We wish to determine the biaxial strain in its plane for which WTeSe (single layer) has a mean nearest-neighbour distance of 2.609 Å, allowing a tolerance of 0.001 Å. Each trial is a calculation with PBE, carried out in the unnamed code. The search is restricted to the settings at which runs can be performed, namely -2, -1, 0, +1 and +2 %.

At 0 %, the initial run gives 2.619 Å.

Because stretching a crystal usually moves its atoms apart, a result that is too high tells us on which side of the current setting to look. The next run uses −1 % and yields 2.613 Å.

A linear estimate from the last two results places the target near −1.7 %. We therefore run at −2 %, the nearest setting available, and obtain 2.607 Å.

Between the neighbouring settings −2 % and −1 % the result passes through the target value 2.609 Å, but neither setting brings it within the tolerance. The best available choice is −2 %, which gives 2.607 Å. A linear estimate between the two results places the target near −1.7 %.